This search looks among 9 single layers for one whose in-plane Young's modulus equals 31.82 N/m, within 3.00 N/m. Candidates are calculated one after the other with SevenNet-0 in SevenNet. Earlier calculations provide the mean nearest-neighbour distance for every candidate, as shown in the following table.

| candidate | mean nearest-neighbour distance (Å) |
|---|---|
| GeSeS | 2.47 |
| GaN | 1.84 |
| YCl3 | 2.67 |
| InSe | 2.69 |
| SnSeS | 2.64 |
| BiBrO | 2.64 |
| BN | 1.45 |
| TiSe2 | 2.57 |
| AlN | 1.80 |

In earlier results for single layers, the in-plane Young's modulus mostly falls as the mean nearest-neighbour distance rises, so that a larger mean nearest-neighbour distance goes with a lower in-plane Young's modulus. The candidates are chosen accordingly.

The first calculation is for BiBrO. Its in-plane Young's modulus comes out as 71.93 N/m. Because the value is too high, the search turns to InSe, which has a larger mean nearest-neighbour distance (2.69 Å). The calculation gives 33.41 N/m. That meets the target of 31.82 N/m within the tolerance, and the search stops after two runs.